Our task is to locate the pressure that brings the mean nearest-neighbour distance of KYS2 (R-3m) to 2.79 Å, within 0.01 Å, by means of r2SCAN calculations in VASP 6.6.1. Runs may be carried out at 0, 2, 4 and 6 GPa, and at no other settings.

The calculation at 4 GPa, our starting point, gives 2.81 Å.

As the value found so far is too high and pressure usually brings the atoms closer together, the search continues with 6 GPa. The result at this setting is 2.79 Å. The result therefore meets the target within the tolerance. In total, two runs were needed.